I want the biaxial strain in the (001) plane that brings the volume per atom of WO3 (P4/nmm) to 14.133 Å³, within 0.020 Å³, and I find it through PET-MAD-S 1.6 calculations in UPET. In this workflow I am limited to the settings -1.6, -0.8, 0, +0.8 and +1.6 %.

I start at 0 %, which gives 13.890 Å³.

So far the result has been too low. Stretching a crystal usually gives it more volume, which is why I chose +0.8 % for the next run. The result was 13.998 Å³.

A straight line through the last two runs reaches the target at about +1.80 %. The nearest available setting is +1.6 %, which gives 14.124 Å³.

The search is complete after three runs, as the result falls within the tolerance.